The question is which of 13 crystals of space group P31m reaches a transverse speed of sound of 5.53 km/s, within 0.20 km/s. We answer it by calculating one candidate after the other with GFN1-xTB in tblite 0.8.0. The mean nearest-neighbour distance of each candidate is known from earlier calculations and is listed below.

```
candidate      mean nearest-neighbour distance (Å)
Cu6BrCl5                                      2.39
Al6As3P2N                                     2.22
AlGa2In3As3P3                                 2.45
SiGe8Sn3                                      2.51
Al3GaIn2P6                                    2.43
Al5GaAs3P3                                    2.39
In6P5N                                        2.45
B6AsN5                                        1.63
B6P5N                                         1.82
Si5SnC6                                       1.93
In6SbAs2P3                                    2.61
Si3Ge2PbC6                                    1.96
TaSi5C6                                       1.95
```

For crystals of space group P31m, earlier results suggest that mean nearest-neighbour distance and transverse speed of sound mostly move in opposite directions. A candidate with a larger mean nearest-neighbour distance is therefore likely to have a lower transverse speed of sound, and we choose accordingly.

The first candidate is B6P5N, and its transverse speed of sound comes out as 7.21 km/s.

Too high, then, and so the next candidate should have a larger mean nearest-neighbour distance. We take Si3Ge2PbC6 (1.96 Å) and find 4.34 km/s.

A straight line through the last two results puts the target at a mean nearest-neighbour distance of about 1.90 Å. Among the crystals left, Si5SnC6 comes nearest, with 1.93 Å, and it gives 5.46 km/s.

This crystal meets the requirement, which completes the search.